# Searching films with (11-20) faces for a target electron affinity

We calculate the electron affinity of 10 films with (11-20) faces one after another, with PBE in GPAW 26.7.0, until one lands within 0.1 eV of 4.1 eV. Structure relaxation precedes these calculations and uses PBEsol.

Each candidate already has a calculated band gap. The values are these:

| candidate | crystal structure | film | band gap (eV) |
|---|---|---|---|
| Pb2SeS(11-20) | P3m1 | 7.6 Å | 1.62 |
| MgZnS2(11-20) | R3m | 3.9 Å | 3.18 |
| Al2InAsP2(11-20) | P3m1 | 8.0 Å | 1.23 |
| MgZn2Te3(11-20) | P3m1 | 4.4 Å | 2.72 |
| Zn2Cd2SeS3(11-20) | – | 8 Å, Se at the surface | 2.16 |
| AlInP2(11-20) | P3m1 | 8.0 Å | 1.79 |
| ZnCdSe2(11-20) | R3m | 6.2 Å | 1.69 |
| Ga2InBiSb2(11-20) | P3m1 | 8.9 Å | 0.53 |
| Na3YCl6(11-20) | R-3 | 10.5 Å | 4.30 |
| Cs2TiBr3Cl3(11-20) | R3m | 14.8 Å | 1.73 |

In films with (11-20) faces, a larger band gap usually comes with a smaller electron affinity, according to earlier results. The search relies on this. The first calculation treats ZnCdSe2(11-20) and yields 3.9 eV. The value is too low. Next comes Al2InAsP2(11-20), with a smaller band gap of 1.23 eV, and it gives 4.1 eV. The value falls within the tolerance, which makes this the crystal the search looks for.